This section determines the biaxial strain in its plane that brings the film height of Al2SeS (single layer) to 4.834 Å, to within 0.006 Å, using PBEsol as implemented in GPAW 26.7.0. Calculations are available only at the settings -1.5, -0.75, 0, +0.75 and +1.5 %.

The search begins at +0.75 %, where the result is 4.816 Å. A second point is needed, as the value is too low but one run cannot show which way to go. At 0 %, the result is 4.844 Å. No available setting meets the tolerance. The settings 0 % and +0.75 % are neighbours, and the target of 4.834 Å lies between their results, but neither result is close enough. The closer of the two is 0 %, with 4.844 Å. A straight line between the two results reaches the target at about +0.27 %.